Which biaxial strain in the (001) plane gives ZrTiPb2O6 (P4mm) a minimum direct gap of 2.2 eV, within 0.1 eV? Calculations with PBEsol, carried out in VASP 6.6.1, settle this. No settings other than -1.2, 0, +1.2 and +2.4 % can be run.

Starting at 0 %, the calculation returns 2.0 eV. The result lies below the target. A single run gives no direction, so the next run is at +1.2 %. This yields 1.9 eV.

The direction of the last step was wrong. The search turns to −1.2 %, which yields 2.2 eV. With this value the target is reached within the tolerance. The search is complete.